## MgSnTeS (P4/mmm): solving for the pressure at a given change in volume per atom

Find the pressure for which the change in volume per atom of MgSnTeS (P4/mmm) is −1.90 %, to within 0.10 %. The change in volume per atom comes from PBE calculations in VASP. The available settings are 0.5, 1, 1.5 and 2 GPa. There are no runs at any other setting.

First run, at 1.5 GPa: −2.82 %.

That is too low, and one run does not tell us which way to go. So a second run at 1 GPa: it gives −1.93 %.

That is within the tolerance, so the search stops here.